### Finding the pressure at which Ta3VO10 (Pm) has the density we want

Take Ta3VO10 (Pm). We change its pressure until the density is 7.31 g/cm³, within 0.03 g/cm³. The calculations are LDA, done in VASP. The catch is that runs exist for 0, 3, 6 and 9 GPa and for nothing in between.

At 0 GPa, the first run gives 6.91 g/cm³.
The value came out too low. What we know is that pressure raises the density. So 3 GPa is the sensible next step. It gives 7.10 g/cm³.
Use the last two points for a linear estimate. That gives about 6.3 GPa. The available setting nearest to it is 6 GPa, with 7.31 g/cm³.
This meets the target 7.31 g/cm³ within the tolerance. No more runs are needed.

The table below lists every run described so far. They appear in the order in which they were done.

```
pressure (GPa)  density (g/cm³)
0                          6.91
3                          7.10
6                          7.31
```